## Determination of the pressure that sets the density of Na4SiGeO6 (Cm)

For Na4SiGeO6 (Cm), the pressure is varied until the density equals 2.88 g/cm³ within 0.02 g/cm³. Each run uses PET-OMat-S in UPET. The available settings are restricted to 0, 3, 6 and 9 GPa.

The search starts at 6 GPa, which gives 3.14 g/cm³.

With the result too high, the search turns to the side indicated by physics: pressure raises the density. Accordingly, 0 GPa is run next and returns 2.88 g/cm³. This is within the tolerance of the target, and the search stops after two runs.